### Finding the pressure that gives Ga3InO6 (Cm) a chosen mean nearest-neighbour distance

Which pressure gives Ga3InO6 (Cm) a mean nearest-neighbour distance of 1.8927 Å? A deviation of up to 0.0010 Å is accepted. The mean nearest-neighbour distance is calculated with SevenNet-l3i5 in SevenNet 0.13.0. The choice of setting is limited to 0, 2.5, 5 and 7.5 GPa.

The first run, at 0 GPa, gives 1.9068 Å.

The result is too high, and pressure usually brings the atoms closer together. So 5 GPa is the next setting. It yields 1.8929 Å.

That is within the tolerance, so no further run is needed. Total: two runs.